You wanted to know what share of Al replaced by Cd brings the lattice parameter c of Al2AsP (Cm) to 7.8674 Å, give or take 0.0100 Å. I ran GFN1-xTB calculations in tblite 0.8.0 to find out. I should mention that I'm limited to 0, 5.56, 8.33 and 16.67 %, and runs at any other setting aren't possible.

I started at 5.56 %, which gave 7.9339 Å. Too high, then, though from one point there's no telling which way to go. I therefore did a second run at 0 %, which came out at 7.8674 Å. That falls within the tolerance, so no further runs were needed.